Which of 9 films with (11-20) faces has an ionisation energy of 3.4 eV, within 0.1 eV? We calculate the ionisation energy candidate by candidate with HSE06 in VASP. The structures come from a prior relaxation with PBEsol. For each candidate, the band gap is known from earlier calculations. The table lists these values.

\begin{tabular}{lrrr}
\hline
candidate & crystal structure & film & band gap (eV) \\
\hline
MgZnHgTe3(11-20) & P3m1 & 6.7 Å & 2.286 \\
Ca4Sb2Se(11-20) & P-6m2 & 5.0 Å & 1.203 \\
Ga2InAs2P(11-20) & P3m1 & 8.1 Å & 1.776 \\
RbKZn2P2(11-20) & – & 8 Å, Rb at the surface & 2.045 \\
GaAlN2(11-20) & P3m1 & 9.4 Å & 3.610 \\
Li2SnN2(11-20) & P-3m1 & 9.8 Å & 1.895 \\
ZrSiC2(11-20) & R3m & 4.9 Å & 0.456 \\
CsRbSnF6(11-20) & P3m1 & 9.3 Å & 7.338 \\
HgCdTe2(11-20) & R3m & 9.2 Å & 1.646 \\
\hline
\end{tabular}

Among films with (11-20) faces, a larger band gap mostly goes with a higher ionisation energy, according to earlier results. We use this to pick the next candidate. We begin with Li2SnN2(11-20) and find 5.1 eV. Too high. Next comes Ca4Sb2Se(11-20), with a smaller band gap of 1.203 eV. We obtain 3.4 eV. The result lies within the tolerance. We take this crystal as the answer and end the search.